Using GPAW with local orbitals with PBEsol, candidates from 10 crystals that contain selenium are calculated one by one until one has a density of states near the Fermi level of 0.289 states/eV per atom within 0.020 states/eV per atom. Each candidate's mean atomic mass is known in advance and listed below.

| candidate | mean atomic mass (u) |
|---|---|
| MnHgSeS (P3m1) | 91.64 |
| FeCu2SnSe4 (I-42m) | 77.19 |
| Pt3TeSe5 (P31m) | 123.08 |
| Zn2Co6SeC (P4/mmm) | 57.53 |
| WSe3 (ReO3 type) | 105.19 |
| V2Se5 (I4/mmm) | 70.96 |
| AgSe (zinc blende) | 93.42 |
| MnSe (NiAs type) | 66.95 |
| Mn2Se3 (R-3c) | 69.36 |
| Li2NbBiSe6 (P4/m) | 78.96 |

Earlier results for crystals that contain selenium show that those with a higher mean atomic mass mostly have a lower density of states near the Fermi level. This guides the choice.

For Mn2Se3, the first candidate, the density of states near the Fermi level is 0.630 states/eV per atom.

That is too high, so a crystal with a higher mean atomic mass is next: AgSe, whose mean atomic mass is 93.42 u. It gives 0.851 states/eV per atom.

Against expectation, AgSe lands further from the target. Clearly mean atomic mass alone does not decide, and the search continues. With the value too high, Pt3TeSe5 is tried next for its higher mean atomic mass of 123.08 u. Result: 0.285 states/eV per atom.

Pt3TeSe5 meets the target of 0.289 states/eV per atom with 0.285 states/eV per atom, after three runs.